For ReB2 (P6_3/mmc), which pressure brings the lattice parameter a to 2.8744 Å, within 0.0010 Å? Each trial is an LDA calculation in SIESTA. The available settings are 0, 2, 4 and 8 GPa. There are no runs at any other setting.

Starting point: 4 GPa, which gives 2.8689 Å.

We know that pressure usually shortens the lattice parameters. With the current value too low, that points to 2 GPa, and the run there gives 2.8747 Å. This lies within the tolerance of the target, and the search is done.